This search covers 8 crystals of space group Pmm2. The goal is a minimum optical phonon frequency of 85.9 cm⁻¹, within 2.0 cm⁻¹. Candidates are calculated one at a time with r2SCAN in GPAW 26.7.0.

The table below lists the mean nearest-neighbour distance of each candidate from earlier calculations.

```json
[
  {"candidate": "AlInAsP", "mean nearest-neighbour distance (Å)": 2.456},
  {"candidate": "MgZn2HgSe4", "mean nearest-neighbour distance (Å)": 2.501},
  {"candidate": "ZnCdTeSe", "mean nearest-neighbour distance (Å)": 2.577},
  {"candidate": "SiGe", "mean nearest-neighbour distance (Å)": 2.389},
  {"candidate": "SiGe7", "mean nearest-neighbour distance (Å)": 2.433},
  {"candidate": "MgZnTeSe", "mean nearest-neighbour distance (Å)": 2.559},
  {"candidate": "MgCdTeSe", "mean nearest-neighbour distance (Å)": 2.667},
  {"candidate": "MgHgTeSe", "mean nearest-neighbour distance (Å)": 2.676}
]
```

Earlier data on crystals of space group Pmm2 help here. In these, the minimum optical phonon frequency is mostly lower where the mean nearest-neighbour distance is larger. This tells us which candidate to try.

1. MgZnTeSe is calculated first. Its minimum optical phonon frequency is 62.8 cm⁻¹.
2. This is too low. So we pick a crystal with a smaller mean nearest-neighbour distance: AlInAsP, with 2.456 Å. It gives 84.8 cm⁻¹.

The target of 85.9 cm⁻¹ is met by AlInAsP, with 84.8 cm⁻¹. In total we made two runs.